Calculations with SIESTA 5.4.2, using PBE, are employed to determine the strain along [0001] under uniaxial stress at which the transverse strain of ZnSiN2 (P3m1) equals −0.20 % to within 0.02 %. Calculations are, however, available only at -1, -0.5, +0.5 and +1 %, so the answer must be drawn from these settings alone.

A first calculation at −1 % produces 0.23 %. Because a crystal that is stretched in one direction usually shrinks across it, a value that is too high indicates which side of the range to explore. The next run, at −0.5 %, yields 0.12 %. Taking the last two results to lie on a straight line gives an estimate of about +0.95 %, and the run is made at the nearest available setting, +1 %. It gives −0.20 %. With the target met to within the tolerance, nothing further is required.